Target: a band gap of 1.88 eV, within 0.10 eV, among 13 crystals that contain nitrogen. Each candidate is calculated separately with r2SCAN in GPAW 26.7.0. Structures: relaxed with r2SCAN+rVV10 prior to the calculations reported here.

For all candidates the mean atomic mass is available in advance, as listed below.

| candidate | structure | mean atomic mass (u) |
|---|---|---|
| GaBAsN | P3m1 | 42.37 |
| Ga6AsN5 | R32 | 46.94 |
| B6AsN5 | R32 | 17.48 |
| InBAsN | P3m1 | 53.64 |
| AlBN2 | P-62m | 16.45 |
| GaBN2 | P-62m | 27.14 |
| GaBN2 | Aem2 | 27.14 |
| GaBPN | P3m1 | 31.38 |
| GaN | P-6m2 | 41.87 |
| InBN2 | Aem2 | 38.41 |
| AlBPN | P3m1 | 20.69 |
| AlBAsN | P3m1 | 31.68 |
| Al6AsN5 | R32 | 25.57 |

Earlier results for crystals that contain nitrogen show that those with a higher mean atomic mass mostly have a smaller band gap. This guides the choice of candidates.

Run 1: AlBAsN, band gap 0.00 eV. Too low. Moving to a lower mean atomic mass, AlBN2 (16.45 u) is calculated next and gives 3.17 eV. Linear estimate from the last two points: target at a mean atomic mass of about 22.65 u. Closest remaining candidate: AlBPN, at 20.69 u. Result: 0.00 eV. By a linear estimate, the target corresponds to a mean atomic mass of roughly 18.18 u. Of those left, B6AsN5, at 17.48 u, is the closest and yields 1.92 eV. With a deviation from 1.88 eV inside the tolerance, this crystal is the one sought.